At which biaxial strain in the (111) plane does the band gap of AlN (rock salt) reach 4.62 eV, to within 0.02 eV? We answer this with PBE+D2 calculations in Quantum ESPRESSO. Runs are possible only at the following settings: -1.6, -0.8, 0, +0.8 and +1.6 %.

We start at 0 % and obtain 4.53 eV. The result lies too low. A single run shows no direction, so we add one at +0.8 %, giving 4.30 eV.

This step went in the wrong direction, so the next run is at −1.6 %, on the other side. The result is 4.65 eV. Since the target falls between the runs at −1.6 % and 0 %, the next run is at −0.8 %, in between. The result is 4.61 eV. This meets the target of 4.62 eV within the tolerance, so no further runs are needed. In total the search took four runs.